### Selection by shear modulus among crystals that contain barium

The task is to find which of 10 crystals that contain barium has a shear modulus of 18 GPa, within 3 GPa. The shear modulus is calculated for one candidate at a time with LDA in Quantum ESPRESSO.

Earlier calculations provide the mean nearest-neighbour distance for every candidate, as given in the following table.

```
candidate                  mean nearest-neighbour distance (Å)
BaLiH3 (cubic perovskite)                               2.1115
BaTiO3 (R3m)                                            2.0601
Ba3MgO4 (Pm-3m)                                         2.6429
Ba3PbSe4 (Pm-3m)                                        3.1968
BaPb3Se4 (Pm-3m)                                        3.0831
BaNbO3 (cubic perovskite)                               2.1922
BaZrO3 (I4/mcm)                                         2.2268
BaTe (rock salt)                                        3.4371
BaTaO3 (cubic perovskite)                               2.1911
Ba2TiNbO6 (Fm-3m)                                       2.1585
```

Previous results for crystals that contain barium point to an opposing tendency, namely that a larger mean nearest-neighbour distance mostly accompanies a lower shear modulus. This informs the choice.

For Ba2TiNbO6, the first candidate, the calculation gave 114 GPa.

The result exceeds the target. The next candidate is therefore Ba3PbSe4, whose mean nearest-neighbour distance is larger at 3.1968 Å. Its result was 24 GPa.

As the value is too high, the search moved to a larger mean nearest-neighbour distance, choosing BaTe (3.4371 Å). The calculation gave 19 GPa.

This identifies the crystal in question, and no further candidates were examined.